Among 13 point defects in crystals that contain aluminium, one with a maximum gap near the Fermi level of 2.65 eV, to within 0.10 eV, is sought. Each candidate is calculated in turn with r2SCAN in VASP 6.6.1. The table lists the distance to the site's neighbours of each candidate from earlier calculations.

```
candidate   crystal structure                      defect  mean distance to neighbours (Å)
Al2AsP                     Cm                    5.56% Cd                           2.5771
LaY2AlO6                   R3                     8.33% N                           2.2595
AlB3N4                  P-4m2                    8.33% Hg                           2.0220
AlGa2As2N               I-4m2  Pb-doped, cell of 30 atoms                           2.4980
AlIn4As3P2                R3m                    8.33% Cd                           2.5777
Al2GaInSb4               Amm2  Cd-doped, cell of 32 atoms                           2.8162
InAlN2                   P3m1  Cd-doped, cell of 36 atoms                           2.2653
Al7GaAs8                P-4m2  Si-doped, cell of 32 atoms                           2.4056
GaAlAs2                  P3m1  Be-doped, cell of 48 atoms                           2.3034
Al3Sb2P                  Imm2                    16.7% Si                           2.5163
Al5GaN6                  P31m                     5.56% O                           1.9575
Al2BAs3                  P3m1  Si-doped, cell of 36 atoms                           2.5305
AlAs              zinc blende  Bi-doped, cell of 54 atoms                           2.6379
```

The choice among point defects in crystals that contain aluminium is guided by earlier results. Within point defects in crystals that contain aluminium, a larger distance to the site's neighbours mostly comes with a smaller maximum gap near the Fermi level.

The search starts with Si-doped Al2BAs3, which gives 0.24 eV. With the value too low, the next candidate is AlB3N4 with 8.33% Hg, with a smaller distance to the site's neighbours (2.0220 Å). It yields 2.71 eV. The search ends with this crystal, which meets the target of 2.65 eV after two runs.